We look for the strain along [11-20] under uniaxial stress that brings the uniaxial stress of TiVN2 (R-3m) to -8.4 GPa, to within 0.8 GPa, calculating with PET-OMAD-S in UPET. Only the settings -2.4, -1.2, +1.2 and +2.4 % were available for the calculations.

Starting with +2.4 %, we get 7.6 GPa. The value so far is too high. Since more stretching needs more tensile stress, the next setting should lie on the side that corrects this, so we try -1.2 %, which gives -4.2 GPa. The straight line through the last two points meets the target at roughly -2.5 %. At -2.4 %, the closest available setting, the result is -8.6 GPa. With this result inside the tolerance, we can stop the search.